Picking a crystal with a given Young's modulus from crystals of space group I4/mmm

We are looking for a crystal among 12 crystals of space group I4/mmm with a Young's modulus of 128 GPa, give or take 5 GPa. Each candidate is calculated in turn with SevenNet-0 in SevenNet.

Earlier calculations give the mean nearest-neighbour distance for each candidate:

| candidate | mean nearest-neighbour distance (Å) |
|---|---|
| CoNi2Pd | 2.5754 |
| Hf2TiP2O | 2.3280 |
| WGe2 | 2.6917 |
| Fe2PdPt | 2.6758 |
| TiAu8 | 2.8815 |
| Ba4TiTa2FeO12 | 2.1514 |
| CoNi2Ge6 | 2.4652 |
| Ti2TaNbCo12 | 2.5432 |
| HfTi2N3 | 2.1265 |
| CoCu8 | 2.5340 |
| Bi2SeO2 | 2.5371 |
| ZrCo2Si6 | 2.3702 |

For crystals of space group I4/mmm, earlier results suggest that the mean nearest-neighbour distance and the Young's modulus tend to move in opposite directions: a larger mean nearest-neighbour distance mostly means a lower Young's modulus. That guides which candidate to try.

Starting with HfTi2N3, we get 323 GPa. Too high, so the next candidate should have a larger mean nearest-neighbour distance. We take Fe2PdPt (2.6758 Å) and get 156 GPa. A linear estimate from the last two results points to a mean nearest-neighbour distance of roughly 2.7679 Å. The closest remaining candidate is WGe2, at 2.6917 Å, which gives 124 GPa. So this crystal matches within the tolerance, and the search stops here.